# Tuning the mean nearest-neighbour distance of In2NiAu (P2/m) by biaxial strain in the (100) plane

At which biaxial strain in the (100) plane does the mean nearest-neighbour distance of In2NiAu (P2/m) come to 2.710 Å, within 0.002 Å? I used PET-OMat-S calculations in UPET 0.3.1 to find out. My runs can be set up at -1.5, -0.75, 0, +0.75 and +1.5 % and nowhere else.

At 0 %, the first run gives 2.699 Å. The current value is too low. From physics, stretching a crystal usually moves its atoms apart. The next setting is therefore +1.5 %, and there the value is 2.716 Å.

The linear estimate from the last two runs is about +0.97 %. I used +0.75 %, the nearest setting available, and it gives 2.707 Å. Neither +0.75 % nor +1.5 % gives a result within the tolerance, although 2.710 Å lies between the two, and no setting lies between them. I report +0.75 % as the closest, at 2.707 Å. A straight line through both results meets 2.710 Å at about +1.00 %.

The following table repeats each run described above, in the sequence in which it was made.

```json
[
  {"strain (%)": 0, "mean nearest-neighbour distance (Å)": 2.699},
  {"strain (%)": 1.5, "mean nearest-neighbour distance (Å)": 2.716},
  {"strain (%)": 0.75, "mean nearest-neighbour distance (Å)": 2.707}
]
```